### Locating a required longitudinal speed of sound among crystals of space group P3m1

Among 8 crystals of space group P3m1, one is sought whose longitudinal speed of sound lies within 0.10 km/s of 6.67 km/s. Each candidate is calculated in turn with SevenNet-0 in SevenNet. Values of mean nearest-neighbour distance from earlier calculations are given for all candidates in the table below.

```
candidate     mean nearest-neighbour distance (Å)
FeCo4Ni                                     2.452
AlGa3In2As6                                 2.524
La5YO9                                      2.405
AlInB2N4                                    1.688
Zn5PbSe6                                    2.522
CdCu3S4                                     2.289
AlCuTe2                                     2.579
Rb2Al2BiSbO7                                2.014
```

For crystals of space group P3m1, previous results show that the longitudinal speed of sound is mostly lower where the mean nearest-neighbour distance is larger. The next candidate is chosen with this in mind.

1. First to be calculated is Zn5PbSe6, with 3.55 km/s.
2. Below target. Next: AlInB2N4, smaller mean nearest-neighbour distance (1.688 Å). Result: 6.85 km/s.
3. This is too high, so a crystal with a larger mean nearest-neighbour distance is taken next: Rb2Al2BiSbO7, with 2.014 Å. It gives 3.71 km/s.

After three runs, the search was stopped. The selection rule, applied to the data collected, places the required mean nearest-neighbour distance between 1.688 Å and 2.014 Å. No untried candidate lies within these bounds. Nearest result: AlInB2N4, with 6.85 km/s.